The aim is to find the biaxial strain in the (001) plane at which the volume per atom of Sn4Te2SeS (Pm) equals 30.79 Å³ to within 0.04 Å³. Calculations were performed with r2SCAN in VASP 6.6.1. The computed settings are restricted to -0.8, 0, +0.8 and +1.6 %.

At -0.8 %, the first calculation yields 30.32 Å³. It is known that stretching a crystal usually gives it more volume. As the value so far is too low, the next run used +0.8 % and yielded 30.70 Å³. The value approached the target but did not reach it. The next run, at +1.6 %, yields 30.92 Å³. The results at the neighbouring settings +0.8 % and +1.6 % enclose the target of 30.79 Å³, and both miss it by more than the tolerance. The closest value, 30.70 Å³, belongs to +0.8 %. Linear interpolation places the target near +1.13 %.